The question addressed here is the pressure needed for the band gap of AlIn2AsP2 (P3m1) to reach 1.146 eV within 0.008 eV. It is answered by PBE+D4 calculations run in CP2K 2026.2. Calculations are available only at 0, 0.5, 1 and 2 GPa.

The initial run is made at 0.5 GPa and gives 1.025 eV.

Since the result is too low and its dependence on the setting is not yet known, a second run follows at 1 GPa. It yields 1.067 eV.

A straight line through the last two runs reaches the target at about 1.94 GPa. The nearest available setting is 2 GPa, which gives 1.148 eV.

This lies within the tolerance, and the search ends after three runs.